### Finding the biaxial strain in the (001) plane that gives Rb2GeSe3 (C2/m) the minimum direct gap we want

Here we're looking for the biaxial strain in the (001) plane that gives Rb2GeSe3 (C2/m) a minimum direct gap of 1.587 eV, within 0.005 eV. The calculations are done with PBEsol in GPAW. We can only run it at -1.5, 0, +1.5 and +3 %, so those are the settings to pick from.

Starting at 0 %, we get 1.530 eV. That's too low, and from one run we can't tell which way to go, so we try -1.5 %. It gives 1.491 eV.

If you draw a straight line through the last two points, it reaches the target near +2.2 %. So we go to +1.5 %, the closest available, and get 1.560 eV. The linear estimate from the last two runs puts the target at about +2.7 %. At +3 %, the nearest option, we get 1.589 eV. This result meets the target within the tolerance, and with four runs made, we're finished.